Finding the pressure that gives CaPd2 (cubic Laves) a chosen density

At which pressure does the density of CaPd2 (cubic Laves) reach 7.473 g/cm³, within 0.020 g/cm³? We answer this with PBE calculations in VASP. Our calculations admit no settings other than 0, 1.5, 3, 4.5 and 6 GPa.

The search opens with a run at 6 GPa. It yields 7.661 g/cm³. The value so far is too high. Since pressure raises the density, the next run moves to 3 GPa, which gives 7.464 g/cm³. After two runs, the setting 3 GPa yields 7.464 g/cm³ and so meets the target. An interpolation between the runs puts the exact value of 7.473 g/cm³ near 3.14 GPa.